## Finding the pressure at which Zr4HfO10 (R-3m) reaches a target volume per atom

For Zr4HfO10 (R-3m), the question was which pressure would bring the volume per atom to 10.27 Å³, within 0.04 Å³. Runs with PBEsol in the unnamed plane-wave code were made to settle it. The available settings were 0, 5, 10, 15 and 20 GPa, and no calculations were made between or beyond them.

The first run, at 10 GPa, gave 10.41 Å³. At this stage the value was too high. It is known that pressure lowers the volume per atom. The search therefore continued with 20 GPa, and the result was 10.09 Å³.

Drawing a straight line through the last two results, we estimated the target at about 14.4 GPa. We ran at 15 GPa, the nearest available setting, and obtained 10.25 Å³. With the result inside the tolerance around the target of 10.27 Å³, the search finished after three runs.

All runs from this exercise are collected in the following table in the order in which they were made.

\begin{tabular}{lr}
\hline
pressure (GPa) & volume per atom (Å³) \\
\hline
10 & 10.41 \\
20 & 10.09 \\
15 & 10.25 \\
\hline
\end{tabular}